## Searching among crystals of space group Cm for a given density

This section searches 10 crystals of space group Cm for a density of 5.63 g/cm³, with a tolerance of 0.10 g/cm³. The density is calculated for each candidate in turn, with PET-MAD-S 1.6 in UPET. Below, each candidate is listed with its mean atomic mass, which is known beforehand.

```
candidate     mean atomic mass (u)
Zn5Te4Se                     91.63
LuZrAu3Pt                   175.36
Sc3AlGa3N7                   33.50
Ti3NbSi8                     38.43
Al5GaP6                      32.54
Si3Pb2                       99.73
In4BiSbP2                   106.50
Ca2Mg4AsN3                   29.43
Tl3AsSeS2                   118.74
Na2HgSiTeSe3                 79.90
```

Earlier results for crystals of space group Cm show that those with a higher mean atomic mass mostly have a higher density. This guides the choice of the next candidate.

The first candidate is Sc3AlGa3N7, with a density of 5.49 g/cm³. Too low, so Ti3NbSi8 is tried next, with a higher mean atomic mass of 38.43 u. Its result is 4.47 g/cm³. Contrary to the rule of thumb, Ti3NbSi8 took the value further from the target. The mean atomic mass is evidently not the only factor, and the search goes on. Since the value is too low, the search turns to a higher mean atomic mass, choosing Na2HgSiTeSe3 (79.90 u). It gives 4.74 g/cm³. That is too low, so a crystal with a higher mean atomic mass comes next: Zn5Te4Se, whose mean atomic mass is 91.63 u. It gives 5.58 g/cm³. That matches the target of 5.63 g/cm³, and the search stops with this crystal.